At which strain along [110] under uniaxial stress does the density of Zr3HfO8 (P-4m2) reach 6.890 g/cm³, within 0.005 g/cm³? Calculations with PET-OMat-S in UPET 0.3.1 are used to find out. For this, the options are 0, +0.8, +1.6 and +2.4 %, with nothing outside that list.

We start at 0 %, which gives 6.994 g/cm³. The value so far is too high. Since stretching a crystal usually lowers its density, the next run uses +1.6 %, which gives 6.927 g/cm³. By a linear estimate from the last two points, the target sits at about +2.48 %. The run at +2.4 %, the closest available, gives 6.892 g/cm³. That falls within tolerance, which finishes the search in three runs.

The table that follows gathers the runs described above, listed in the order they were made.

| strain (%) | density (g/cm³) |
|---|---|
| 0 | 6.994 |
| 1.6 | 6.927 |
| 2.4 | 6.892 |